## Finding the strain along [1-100] under uniaxial stress that gives YSc2N3 (P-3m1) a chosen volume per atom

This search uses PBE in GPAW 26.7.0 to find the strain along [1-100] under uniaxial stress at which YSc2N3 (P-3m1) reaches a volume per atom of 12.38 Å³ within 0.01 Å³. Only a fixed set of settings is available for the runs, namely -1.6, -0.8, 0, +0.8 and +1.6 %.

Our first calculation is at 0 %. The result is 12.50 Å³. The result so far is too high. Since stretching a crystal usually gives it more volume, the next setting should lie on the side that corrects this, so we ran -0.8 %, which gave 12.44 Å³.

Drawing a straight line through the last two results, we expect the target near -1.60 %. We take the closest setting we can, -1.6 %, and get 12.38 Å³. This result meets the target within the tolerance, so we stopped the search at this point.

To see the runs side by side, the table below gives each of them in the order it was carried out.

```
strain (%)  volume per atom (Å³)
0                          12.50
-0.8                       12.44
-1.6                       12.38
```